**Searching among crystals of space group I4/m for a prescribed volume per atom**

The question is which of 14 crystals of space group I4/m has a volume per atom of 11.8 Å³, to within 0.3 Å³. The volume per atom is calculated for one candidate at a time with UPET at the PET-OMat-S level. For each candidate, the mean atomic mass is available beforehand, as shown below.

| candidate | mean atomic mass (u) |
|---|---|
| V5CN4 | 32 |
| AlCu4 | 56 |
| YSc4N5 | 34 |
| Sr2PdTeO6 | 51 |
| Li6Br3N | 30 |
| Ca2TaFeO6 | 41 |
| Hf5S4 | 113 |
| ScAg4 | 95 |
| La2AlRuO6 | 50 |
| Li4WO4 | 31 |
| Co4NiSi10 | 38 |
| Au4W | 194 |
| Al4W | 58 |
| Sr2ZrHfO6 | 54 |

For crystals of space group I4/m, previous results indicate that the volume per atom tends to be larger when the mean atomic mass is higher. This tendency informs which candidate is tried.

Starting with V5CN4, one obtains a volume per atom of 8.8 Å³.

Being too low, the result points towards a higher mean atomic mass. The choice falls on Al4W (58 u), which gives 15.4 Å³.

A straight line through the last two results puts the target at a mean atomic mass of about 44 u. Of the remaining candidates, Ca2TaFeO6 comes nearest (41 u), and it gives 11.7 Å³.

This crystal therefore meets the requirement, and the search is complete.